Calculations with Tersoff in LAMMPS show at which pressure the volume per atom of Si7Ge (Pmm2) comes to 20.11 Å³, within 0.04 Å³. The available settings are 0, 1, 2, 3 and 4 GPa. No others can be used.

At 0 GPa, the first run yields 20.33 Å³.

The current result is too high. Because pressure lowers the volume per atom, the search turned to 2 GPa, which gave 19.93 Å³.

Drawing a straight line through the last two results gives about 1.1 GPa. The run at 1 GPa, the nearest setting, yields 20.12 Å³.

This is within the tolerance, and the search ends.